Matching a set transverse speed of sound among crystals of space group F-43m

The question is which of 11 crystals of space group F-43m reaches a transverse speed of sound of 1.533 km/s, within 0.050 km/s. Candidates are calculated one after another using PET-OMAD-S in UPET.

From earlier calculations, mean nearest-neighbour distance for each candidate is as follows.

```
candidate   mean nearest-neighbour distance (Å)
MgIn4CdTe8                               2.8511
Na2AuSn                                  3.0007
NaLiSiH6                                 1.7389
Li2AlPt                                  2.5943
NbWMo2                                   2.7436
Na2CdPb                                  3.1808
In2AsP                                   2.5732
GaAlSb2                                  2.6504
CaLiAlAg                                 2.9281
Cd8Te6SeS                                2.6839
VAlRe2                                   2.6271
```

The choice follows earlier results for crystals of space group F-43m: those with a larger mean nearest-neighbour distance mostly have a lower transverse speed of sound.

Na2CdPb is calculated first and gives 1.315 km/s. Since the value is too low, Na2AuSn is tried next for its smaller mean nearest-neighbour distance of 3.0007 Å. It gives 1.504 km/s. Close enough to 1.533 km/s, so this crystal is the one looked for.